We search 11 films with (11-20) faces for one with an electron affinity of 4.591 eV, within 0.100 eV, and calculate the electron affinity with LDA in Quantum ESPRESSO for one candidate at a time.

Earlier calculations provide the band gap of each candidate, listed below.

| candidate | crystal structure | film | band gap (eV) |
|---|---|---|---|
| YAlO3(11-20) | P3m1 | 6.6 Å | 3.247 |
| In2SbP(11-20) | P3m1 | 8.7 Å | 1.054 |
| GaInAsN(11-20) | R3m | 7.1 Å | 0.211 |
| MgHgSe2(11-20) | P3m1 | 8.5 Å | 1.391 |
| AlGa4As3P2(11-20) | R3m | 3.9 Å | 1.618 |
| B3SbAsP(11-20) | P3m1 | 3.4 Å | 1.210 |
| NaCNO(11-20) | R3m | 3.5 Å | 4.940 |
| GaInAsP(11-20) | R3m | 8.1 Å | 1.111 |
| Hg2AsI(11-20) | R3m | 4.5 Å | 1.942 |
| GaInSbAs(11-20) | P3m1 | 4.3 Å | 1.327 |
| BaCuP(11-20) | P6_3/mmc | 8.2 Å | 0.284 |

The choice follows a trend from earlier results for films with (11-20) faces: where the band gap is larger, the electron affinity is mostly smaller. The search begins with NaCNO(11-20). Its electron affinity is 1.915 eV. Too low. We therefore turn to GaInSbAs(11-20), whose band gap is smaller at 1.327 eV, and obtain 4.059 eV. A linear estimate from the last two results suggests a band gap of roughly 0.430 eV. The closest remaining candidate is BaCuP(11-20), with 0.284 eV, whose calculation yielded 2.833 eV. For BaCuP(11-20), the value moves the wrong way despite its band gap. So band gap is not the only factor, and the search continues. We are below the target and move to a smaller band gap: GaInAsN(11-20), at 0.211 eV, yields 4.542 eV. This crystal meets the criterion, and the search closes.